The goal is a volume per atom of 13.293 Å³ for RuO4 (C2/c), with a tolerance of 0.100 Å³. We vary the pressure and calculate each case with r2SCAN+D3(BJ) in VASP 6.6.1. The available settings are limited to 0, 2, 4 and 6 GPa. Other settings cannot be computed.

Our first run is at 6 GPa. It yields 12.076 Å³. Here the result is too low. Since pressure lowers the volume per atom, we can tell where to look rather than guess. The next run uses 2 GPa, and it yields 13.310 Å³.

This is within the tolerance of the target, so the search ends after two runs. Between the runs, an interpolation places exactly 13.293 Å³ at about 2.06 GPa.